Calculations with r2SCAN in VASP were performed for one candidate at a time, in order to identify among 12 point defects in crystals that contain silicon one whose substitution energy is 0.975 eV, within 0.070 eV.

The following table gives the distance to the site's neighbours of the candidates, taken from earlier calculations.

| candidate | crystal structure | defect | mean distance to neighbours (Å) |
|---|---|---|---|
| ZrSiS | P4/nmm | As-doped, cell of 24 atoms | 2.7035 |
| Si3Ge3N8 | Pm | C-doped, cell of 28 atoms | 1.8459 |
| SiGe3 | P3m1 | Sn-doped, cell of 36 atoms | 2.5775 |
| V3Si | Pm-3n | Ge-doped, cell of 32 atoms | 2.6539 |
| Si2Ge | P3m1 | Al-doped, cell of 24 atoms | 2.4342 |
| YRu2Si2 | I4/mmm | Zr-doped, cell of 25 atoms | 3.1910 |
| Si2GeC | P3m1 | Sn-doped, cell of 36 atoms | 2.4373 |
| Si4GeSn2C5 | Pm | Bi-doped, cell of 24 atoms | 2.5619 |
| Ti2Si3C5 | P3m1 | V-doped, cell of 30 atoms | 1.9199 |
| Ta3SiGe5 | C2 | Nb-doped, cell of 27 atoms | 2.7755 |
| Si4GeC | P3m1 | Sb-doped, cell of 24 atoms | 2.4286 |
| W2Si3Ge | P2/m | Sb-doped, cell of 24 atoms | 2.7341 |

Among point defects in crystals that contain silicon, a larger distance to the site's neighbours has been found in earlier results to go mostly with a lower substitution energy, and the choice of candidates was guided accordingly. A value of 0.690 eV was obtained for the first candidate, Sb-doped Si4GeC. This result is too low, so a candidate with a smaller distance to the site's neighbours was taken next: V-doped Ti2Si3C5, with a distance to the site's neighbours of 1.9199 Å. It gave 0.934 eV. The search was accordingly concluded, this crystal being the one that was looked for.